The aim is to find, by calculation with MACE-MPA-0+D3(BJ) in MACE 0.3.16, the pressure for which the density of Na3InF6 (Fm-3m) equals 4.1 g/cm³ within 0.1 g/cm³. Calculations are available at 0, 5, 10 and 20 GPa and at no other settings.

A first calculation is made at 0 GPa and returns 3.2 g/cm³. With the current result too low, the next step follows from the fact that pressure raises the density. That step is 10 GPa, and its value is 3.8 g/cm³. Since the value moved towards the target without getting there, 20 GPa, further in the same direction, is tried next and gives 4.1 g/cm³. This lies within the tolerance of the target, and the search ends after three runs.